Using VASP with LDA, we screen 11 crystals of space group P-6m2 one by one for a shear modulus of 62.8 GPa within 9.0 GPa.

Previously calculated mean nearest-neighbour distances of the candidates are given below.

| candidate | mean nearest-neighbour distance (Å) |
|---|---|
| CsBa2PI2 | 3.39 |
| CsBa2PCl2 | 3.21 |
| NaVSeS | 2.50 |
| CsBa2PBr2 | 3.28 |
| Ba2AgAuBi2 | 3.06 |
| Y4As2S3 | 2.70 |
| Au2PdPt | 2.77 |
| MoTeSe | 2.61 |
| NbW2CN2 | 2.18 |
| SiGe | 2.37 |
| WMo3N4 | 2.14 |

Earlier results show that crystals of space group P-6m2 with a larger mean nearest-neighbour distance mostly have a lower shear modulus. The selection follows this trend.

WMo3N4 is tried first, with a shear modulus of 240.0 GPa.

Too high. A larger mean nearest-neighbour distance is needed, so Ba2AgAuBi2 (mean nearest-neighbour distance 3.06 Å) is calculated, giving 26.2 GPa.

Linear estimation suggests a mean nearest-neighbour distance of about 2.90 Å. Among those left, Au2PdPt (2.77 Å) is closest, with a result of 55.1 GPa.

This is the crystal sought, found after three runs.